Using the biaxial strain in the (100) plane to reach a target mean nearest-neighbour distance for BaFe2P2 (I4/mmm)

Suppose we need the mean nearest-neighbour distance of BaFe2P2 (I4/mmm) to be 2.4040 Å, to within 0.0020 Å. At which biaxial strain in the (100) plane does that happen? Calculations with PET-OMat-S in UPET can tell us. Keep in mind that runs can only be done at the following settings: -3, -2, -1 and 0 %.

Our first try is at -3 %, and it gives 2.3915 Å. So far the value is too low. Since stretching a crystal usually moves its atoms apart, the next setting should lie on the side this points to, so we try -1 %. It gives 2.4172 Å. From the last two runs, a linear estimate puts the target at roughly -2.0 %. We take -2 %, the nearest available setting, and obtain 2.4043 Å. Since this lies within the tolerance, no further runs are needed.